**On the choice of strain along [110] under uniaxial stress for a specified volume per atom in ZnCu2SiTe4 (I-42m)**

For ZnCu2SiTe4 (I-42m), the strain along [110] under uniaxial stress is sought at which the volume per atom equals 26.85 Å³ within a tolerance of 0.03 Å³. The calculations use PET-MAD-S 1.6 in UPET 0.3.1. At settings other than -3, -1.5, 0, +1.5 and +3 %, no runs could be done.

At 0 %, the first calculation yields 26.66 Å³.

The current result is too low, and stretching a crystal usually gives it more volume. This fixes the side on which the next setting is chosen. At +1.5 % the calculation gives 26.83 Å³. The deviation from the target is now within the tolerance, and the search is concluded.